At which shear strain between [001] and [110] does the band gap of C (diamond) come to 5.834 eV, within 0.010 eV? Calculations with G0W0@HSE06 in VASP are used to answer this. The crystal structures had been relaxed with r2SCAN before these calculations. Only the settings 0, +1.12, +2.25 and +3.38 % were available for the runs.

At 0 %, the first run yields 5.903 eV. A value above the target came from the very first run, which used an extreme setting. Only the settings on the opposite side are left, and +2.25 % is tried next, giving 5.853 eV.

Linear estimation from the last two runs gives about +3.1 %. At +3.38 %, the closest setting available, the result is 5.802 eV. The search ends without a match. Settings +2.25 % and +3.38 % are neighbours and their results bracket 5.834 eV, yet both fall outside the tolerance. Of the two, +2.25 % comes closest at 5.853 eV. Linear interpolation puts the target at about +2.7 %.